Candidate by candidate, PET-OMat-S calculations in UPET 0.3.1 test 10 gold-doped crystals for a substitution energy within 0.100 eV of −0.647 eV.

The following table collects the distance to the site's neighbours of each candidate, as known from earlier calculations.

| candidate | crystal structure | defect | mean distance to neighbours (Å) |
|---|---|---|---|
| RuMo | WC type | Au-doped, cell of 36 atoms | 2.804 |
| PtIrMo6 | Pm-3 | Au-doped, cell of 32 atoms | 2.825 |
| AlPd | P2_13 | Au-doped, cell of 32 atoms | 2.840 |
| CoNiSi4 | P4/mmm | Au-doped, cell of 24 atoms | 2.507 |
| ZnAg2 | I4/mmm | Au-doped, cell of 27 atoms | 2.855 |
| CoSi2 | fluorite | Au-doped, cell of 24 atoms | 2.522 |
| MgZn2Hg2Te5 | I-4m2 | Au-doped, cell of 50 atoms | 2.766 |
| MgZn2O3 | P3m1 | Au-doped, cell of 36 atoms | 2.288 |
| CuPt7 | Fm-3m | Au-doped, cell of 32 atoms | 2.803 |
| Mg6InAg | P4/mmm | Au-doped, cell of 32 atoms | 3.095 |

For gold-doped crystals, earlier results link the two properties in opposite directions: where the distance to the site's neighbours is larger, the substitution energy is mostly lower. That pattern steers the search.

1. First up is Au-doped CuPt7, yielding 0.522 eV.
2. That is too high, so we pick a crystal with a larger distance to the site's neighbours: Au-doped ZnAg2, with 2.855 Å. It gives −0.147 eV.
3. Since the value lies above the target, we choose Au-doped Mg6InAg for its larger distance to the site's neighbours, 3.095 Å. Its result is −0.782 eV.

After three runs, the search ends without a match. The results so far and the rule that guides the search put the distance to the site's neighbours of the wanted crystal between 2.855 Å and 3.095 Å, yet none of the untried candidates falls in that range. The closest result belongs to Au-doped Mg6InAg, at −0.782 eV.